### Finding the strain along [11-20] under uniaxial stress that gives TaB2 (P6/mmm) the wanted density

This entry searches for the strain along [11-20] under uniaxial stress at which the density of TaB2 (P6/mmm) is 12.207 g/cm³, allowing 0.010 g/cm³. PET-MAD-S 1.6 calculations in UPET supply the values. The setup allows runs at 0, +1.2, +2.4 and +3.6 %, with no settings in between or beyond these.

At 0 % the result is 12.289 g/cm³. So far the result is too high. It is known that stretching a crystal usually lowers its density. That points to +2.4 % as the next setting, and it gives 12.131 g/cm³. A straight line through the last two runs reaches the target at about +1.2 %. The nearest available setting is +1.2 %, which gives 12.211 g/cm³. This lies within the tolerance of the target, so the search ends here.